The goal is to find, among 13 crystals of space group Pa-3 that contain oxygen, one with a density of 12.5 g/cm³ ± 0.3 g/cm³. Each candidate is calculated with PET-OMat-S in UPET.

The mean atomic mass is available for each candidate beforehand:

```
candidate  mean atomic mass (u)
AuHO2                        57
IrO2                         75
GeO2                         35
AlHO2                        15
SnO2                         50
MgO2                         19
HfO2                         70
ScHO2                        19
TiO2                         27
InHO2                        37
ZnO2                         32
RuO2                         44
HfV2O7                       39
```

The choice of candidate follows a trend seen in earlier results for crystals of space group Pa-3 that contain oxygen: a higher mean atomic mass mostly comes with a higher density.

The search begins with RuO2, whose density is 7.6 g/cm³.

The value falls short. IrO2, with a higher mean atomic mass of 75 u, is tried next and gives 12.4 g/cm³.

This is the crystal the search was looking for.